Which of the crystals that contain tin comes closest to the wanted shear modulus

We want to find, among 12 crystals that contain tin, one whose shear modulus is 24 GPa to within 2 GPa. Each candidate is calculated in turn with SevenNet-l3i5 in SevenNet 0.13.0. Below is the formation energy of every candidate as obtained in earlier calculations.

```
candidate  structure  formation energy (eV/atom)
CoRu2Sn      Heusler                      0.1139
Hf2Sn3O10       R-3m                     −2.2133
Cd2GeSnO6         R3                     −1.3604
Ni3AuSn2      P6/mmm                     −0.1301
Si2Sn3C        I-4m2                      0.5225
Sc2SiSnO7         Cm                     −2.7579
Ba2ScSnO6      Fm-3m                     −2.5394
Ge3Sn3As8         R3                      0.1340
Zn4SiSnO8      F-43m                     −1.6360
SiGeSnN4          Pm                     −0.1883
NaSnS2          Imma                     −0.7181
HfGe2SnO8        I-4                     −2.0496
```

The choice is guided by a pattern seen in earlier results for crystals that contain tin: a higher formation energy mostly comes with a lower shear modulus.

The first candidate is SiGeSnN4, and its shear modulus comes out as 57 GPa.

Because the result is too high, we choose Si2Sn3C next, whose formation energy of 0.5225 eV/atom is higher. Its value is 25 GPa.

That matches the target of 24 GPa closely enough, and this crystal is the one the search was after.